Calculations with PBE+D3(BJ) in the unnamed plane-wave code were used to find the biaxial strain in the (0001) plane at which GaSe (R3m) attains a density of 4.999 g/cm³, within 0.008 g/cm³. The settings available for the runs are limited to -0.75, 0, +0.75 and +1.5 %.

The first run, at -0.75 %, gave 5.104 g/cm³.

Because stretching a crystal usually lowers its density, a value that is too high indicates on which side the next setting should lie. Accordingly, +0.75 % was tried, with a result of 5.000 g/cm³. As this falls within the tolerance, no further settings were examined.